# Crystals that contain carbon: screening by minimum direct gap

Among 9 crystals that contain carbon, the one with a minimum direct gap of 4.8 eV, within 0.3 eV, is sought. Candidates are calculated one after another with B3LYP, using VASP. The structures used here had been relaxed previously with a separate method, r2SCAN.

For each candidate, the mean atomic mass is known in advance. The values are:

```
candidate  structure  mean atomic mass (u)
Al2CS          P-4m2                    25
HfSiC2        Pmc2_1                    58
CaZnC2O6         R-3                    23
Al2CO          P-4m2                    20
CaHgC2O6         R-3                    36
CO2           P6_222                    15
CaMgC2O6         R-3                    18
TiSiC2        Pmc2_1                    25
SiCO4           P2_1                    17
```

Earlier results for crystals that contain carbon show that a higher mean atomic mass mostly goes with a smaller minimum direct gap. This tendency guided the choice of candidates. The first calculation, for HfSiC2, yields a minimum direct gap of 1.6 eV. The result lies below the target, so CaHgC2O6, whose mean atomic mass is lower at 36 u, is calculated next. It yields 4.9 eV. As the result lies within the tolerance, the search ended with this crystal.